**Which biaxial strain in the (001) plane gives LaYC2I2 (Cm) the mean nearest-neighbour distance I want**

This page records a search for the biaxial strain in the (001) plane that brings the mean nearest-neighbour distance of LaYC2I2 (Cm) to 2.3057 Å (tolerance 0.0008 Å), using PBE+D3(BJ) in GPAW 26.7.0. I have 0, +1.2, +2.4 and +3.6 % to choose from when setting up runs, and nothing in between.

Starting at +2.4 %, I get 2.3110 Å. The result so far is too high. Since stretching a crystal usually moves its atoms apart, I moved to +1.2 %, which gives 2.3057 Å. The target of 2.3057 Å is met within the tolerance, and the search stops.